The question is at which share of P replaced by As the lattice parameter a of InP (zinc blende) reaches 5.930 Å, within 0.010 Å. This can be answered with calculations using PBEsol in VASP 6.6.1. The set of settings is fixed at 0, 25, 50, 75 and 100 %, and runs outside that set are not possible.

At 0 % the result is 5.879 Å.

The first run used a setting at one end of the range, and its value came out too low. That leaves only the settings on one side, so the next run uses 25 %. It gives 5.931 Å.

That counts as a match for the target, and the search is finished after two runs.